## Adjusting biaxial strain in the (100) plane to reach a target strain normal to the plane in Ba2TaAlO6 (P4/mmm)

At which biaxial strain in the (100) plane does Ba2TaAlO6 (P4/mmm) have a strain normal to the plane of 0.6 %, to within 0.1 %? Calculations with PBEsol in VASP 6.6.1 are used to answer this. At present, the calculations can be carried out at -2, -1, +1 and +2 % only.

A first run at +1 % comes out at -0.6 %. Our value at this stage is too low, and a crystal that is stretched in a plane usually gets thinner across it. The next setting is therefore -2 %, with a result of 1.3 %.

Using a straight line through the two latest results gives about -0.9 %, and the run at -1 %, the nearest setting, gives 0.6 %. Being within the tolerance, this result concludes the search.